My aim in this section is to find the biaxial strain in the (0001) plane at which MgZn4Cd3O8 (P3m1) attains a mean nearest-neighbour distance of 2.010 Å, to within 0.001 Å. The calculations were done with PBEsol, using VASP. The available data are limited to the settings -2, -1, 0, +1 and +2 %.

The first run, at -1 %, gives 1.998 Å. It is known that stretching a crystal usually moves its atoms apart. With the current value too low, this points me towards +1 %, where the result is 2.008 Å. The direction was right, the distance too small. Going on to +2 %, I find 2.013 Å. Between +1 % and +2 %, which are adjacent among the available settings, the result passes through 2.010 Å, but neither setting gives a value within the tolerance. I therefore report +1 % as the closest, with 2.008 Å. Linear interpolation places the target at about +1.4 %.